We ask at which strain along [100] under uniaxial stress the mean nearest-neighbour distance of HfTiN (Cmmm) reaches 2.1248 Å within 0.0007 Å, and answer this with r2SCAN calculations in VASP 6.6.1. We compute this quantity only at -1.5, -1, -0.5 and 0 %.

The search begins at 0 %, which yields 2.1324 Å.

With the current value too high, we turn to −1 %, because stretching a crystal usually moves its atoms apart. This run yields 2.1249 Å. This result lies within the tolerance, and the search ends.